Search for a prescribed band gap among films with (010) faces that contain nitrogen

Among 9 films with (010) faces that contain nitrogen, we seek one with a band gap of 0.6 eV ± 0.1 eV, computing candidates in turn with r2SCAN using the unnamed plane-wave code.

Previously calculated mean nearest-neighbour distances of the candidates are given below.

| candidate | crystal structure | film | mean nearest-neighbour distance (Å) |
|---|---|---|---|
| ScAl3Ga2N6(010) | C2/m | 13.4 Å | 1.9912 |
| ZrTi2N3(010) | Immm | 8.8 Å | 2.0881 |
| HfTi2CN2(010) | Imm2 | 6.5 Å | 2.1115 |
| Lu2YN3(010) | Immm | 7.2 Å | 2.3248 |
| Ba2ZnAsN(010) | P2_1/m | 8.3 Å | 2.2439 |
| AlBN2(010) | Pmc2_1 | 15.1 Å | 1.6570 |
| Al2In2PN3(010) | Cm | 8.8 Å | 1.9757 |
| Y2ScGaN4(010) | Cm | 8.1 Å | 2.0632 |
| TaNb2N3(010) | Amm2 | 4.4 Å | 2.1088 |

The choice is guided by earlier results for films with (010) faces that contain nitrogen: those with a larger mean nearest-neighbour distance mostly have a smaller band gap.

1. The calculation begins with Ba2ZnAsN(010) and yields 1.0 eV.
2. This is too high, so a crystal with a larger mean nearest-neighbour distance follows: Lu2YN3(010) (2.3248 Å), giving 0.6 eV.

This crystal meets the target of 0.6 eV, ending the search after two runs.